Here we're looking for the share of Ge replaced by Si that gives Ge (diamond) a longitudinal speed of sound of 5.83 km/s, within 0.20 km/s. The calculations are done with PBEsol in VASP. The runs are limited to 0, 12.5, 50, 87.5 and 100 %, with nothing in between.

First try: 50 %, which gives 6.32 km/s. That's too high, and from one run we can't tell which way to go, so we try 0 %. It gives 5.01 km/s. Somewhere between 0 % and 50 % is where we want to be. At 12.5 %, which lies in that range, we get 5.30 km/s. The target of 5.83 km/s lies between the results for 12.5 % and 50 %, which are neighbouring settings, but neither one is within the tolerance. The closer of the two is 50 %, at 6.32 km/s. A straight line between the two results would hit the target at about 32 %.